Among 16 crystals that contain nitrogen, the one with a minimum direct gap of 2.21 eV, within 0.10 eV, is sought. Candidates are calculated one after another with LDA, using GPAW. These calculations used structures relaxed in advance with PBEsol.

The mean atomic mass of each candidate is already known and is listed below.

| candidate | mean atomic mass (u) |
|---|---|
| AlGaInN3 (P3m1) | 42.26 |
| Ge3N4 (I-43d) | 39.13 |
| Y3Al5N8 (Cm) | 32.11 |
| Al5Ga3N8 (Cm) | 28.51 |
| AlSbN2 (Cm) | 44.19 |
| GaIn2BN4 (Pm) | 45.78 |
| Y3Al2InN6 (P31m) | 43.30 |
| ZnCdC4S4N4 (I-4) | 29.29 |
| Si2GeN4 (Pm) | 26.40 |
| ZrSi5N8 (R-3m) | 24.55 |
| ScAlN2 (C2/m) | 24.99 |
| Al2GaIn3N6 (P3m1) | 46.02 |
| GaC2N (P222_1) | 26.94 |
| ScGaIn2N4 (P3m1) | 50.04 |
| Sc2AlN3 (P-3m1) | 26.49 |
| YSc3Ga2N6 (Cm) | 37.27 |

Earlier results for crystals that contain nitrogen show that a higher mean atomic mass mostly goes with a smaller minimum direct gap. This tendency guided the choice of candidates. For the first candidate, GaIn2BN4, the minimum direct gap comes out as 0.75 eV. This result is too low, so a crystal with a lower mean atomic mass is taken next: Y3Al5N8, with 32.11 u. It gives 2.48 eV. By a straight line through the last two points, the target corresponds to a mean atomic mass of about 34.24 u. YSc3Ga2N6, with 37.27 u, is the closest of the remaining crystals and gives 1.99 eV. Within the set of candidates, the search produced no match. According to the results and the rule governing the search, a mean atomic mass between 32.11 u and 37.27 u would be required. No untried candidate has a value in this interval. The result closest to it was 1.99 eV, for YSc3Ga2N6.